The goal is a maximum zone-centre phonon frequency without LO shift of 346 cm⁻¹, with a tolerance of 30 cm⁻¹. We go through 14 crystals of four elements one at a time and calculate the maximum zone-centre phonon frequency without LO shift with PBEsol in VASP. From earlier calculations, the volume per atom of every candidate is already known:

| candidate | volume per atom (Å³) |
|---|---|
| LaVBN (P4/nmm) | 13.787 |
| HgSnTeSe (Pmm2) | 27.447 |
| BeAl2SiN4 (I-42m) | 9.434 |
| AlB2Sb2P (I-4m2) | 18.610 |
| GaBAsP (P3m1) | 16.651 |
| RbMgHBr2 (Pmmm) | 23.942 |
| CaLiAlF6 (P312) | 11.594 |
| Na2NbSbO6 (R-3) | 11.725 |
| GaIn2AsP2 (I-4m2) | 24.394 |
| Ca2NiPtO6 (P-3m1) | 12.054 |
| BiSbTe2Se (C2) | 30.496 |
| Mg2Ag2CS (P4mm) | 17.403 |
| GaIn3As3P (R3m) | 26.171 |
| Al2Ga2P3Cl3 (C2) | 19.893 |

For crystals of four elements, earlier results indicate that the volume per atom and the maximum zone-centre phonon frequency without LO shift mostly move in opposite directions. The search therefore picks candidates by their volume per atom.

A calculation on GaBAsP opens the search and returns 639 cm⁻¹.

The result lies above the target. We move to a larger volume per atom and take RbMgHBr2 (23.942 Å³), which yields 1266 cm⁻¹.

For RbMgHBr2, the rule of thumb fails: the result moves away from the target. The volume per atom is therefore only a rough guide, and we keep searching. To bring the result down toward the target, we choose a larger volume per atom: BiSbTe2Se with 30.496 Å³, giving 177 cm⁻¹.

We next calculate HgSnTeSe, whose volume per atom of 27.447 Å³ lies nearest to the estimate of about 29.479 Å³ from a straight line through the last two results. It gives 122 cm⁻¹.

With HgSnTeSe, the result moves the wrong way despite the rule of thumb. Other factors besides the volume per atom matter, and the search goes on. Since the value is too low, the next choice is GaIn2AsP2, with a smaller volume per atom of 24.394 Å³. The calculation returns 327 cm⁻¹.

This crystal is the one the search looks for, so the search ends here.